Among 10 crystals that contain carbon, we look for a density of 2.453 g/cm³ within 0.300 g/cm³, calculating one candidate after another with r2SCAN in the unnamed plane-wave code. The known mean atomic mass of all candidates is listed in the following table.

| candidate | mean atomic mass (u) |
|---|---|
| Nb4CN3 (P4/mmm) | 53 |
| Ta3Nb4VC5N3 (Cm) | 67 |
| Ca2C (antifluorite) | 31 |
| CaGaC (P4/nmm) | 41 |
| Ti2Ta2VC5 (R-3m) | 57 |
| Si3C (P2_1/m) | 24 |
| Ti3Mo3C2N4 (P-3m1) | 43 |
| TaSi7C8 (R3m) | 30 |
| Si6SnC (Pm) | 37 |
| Nb2SiC (Pmc2_1) | 56 |

The choice is guided by earlier results for crystals that contain carbon: where the mean atomic mass is higher, the density is mostly higher as well.

We begin with Nb2SiC, which gives 6.596 g/cm³. The result exceeds the target. We move to a lower mean atomic mass and take Si6SnC (37 u), which yields 3.279 g/cm³. A straight line through the last two results puts the target at a mean atomic mass of about 32 u. Of the remaining candidates, Ca2C comes nearest (31 u), and it gives 2.499 g/cm³. The result is close enough to 2.453 g/cm³, and this crystal completes the search.